We search 10 films with (010) faces that contain sulfur for an ionisation energy of 4.559 eV, within 0.090 eV, calculating one candidate at a time with HSE06@PBE in GPAW. The geometry comes from another method: we relax each crystal structure with PBEsol before computing anything else. Earlier calculations already give the band gap of each candidate, so we list them here.

| candidate | crystal structure | film | band gap (eV) |
|---|---|---|---|
| Pb5SeS4(010) | Immm | 5.9 Å | 2.0 |
| Ga2S3(010) | Cc | 9.6 Å | 3.0 |
| K4C4S3N4O(010) | – | 13 Å, O at the surface | 5.3 |
| AlGa2InS6(010) | Cm | 7.4 Å | 1.7 |
| Cs2RbKS6(010) | Cm | 11.4 Å | 2.5 |
| GaBSO2(010) | Ima2 | 18.0 Å | 2.2 |
| Ge3Te2S(010) | Cm | 4.0 Å | 1.2 |
| MgCd3Se2S2(010) | Cm | 6.3 Å | 2.8 |
| Ge3Sn2Te3S2(010) | Cm | 6.2 Å | 0.6 |
| K3S2Cl3O7(010) | – | 8 Å, S at the surface | 4.7 |

Among films with (010) faces that contain sulfur, a larger band gap mostly goes with a higher ionisation energy, judging by earlier results. That guides our choice here.

1. First up is MgCd3Se2S2(010). It comes out at 6.434 eV.
2. Since we're above the target, we try Ge3Sn2Te3S2(010), with its smaller band gap of 0.6 eV. It gives 4.574 eV.

So this is the crystal we are looking for, and we stop after two runs.